We want the mean nearest-neighbour distance of TiReSi (P-62m) to come to 2.507 Å, give or take 0.001 Å, by changing the strain along [0001] under uniaxial stress. Each run is a calculation with r2SCAN in the unnamed plane-wave code. Only the following settings are available for runs: 0, +1, +2 and +3 %.

The first run, at 0 %, gives 2.504 Å. Our current result is too low. We know that stretching a crystal usually moves its atoms apart, and this tells us to move to +1 %. There the value is 2.507 Å. The value falls within the tolerance, so no further runs are needed. In all, the search took two runs.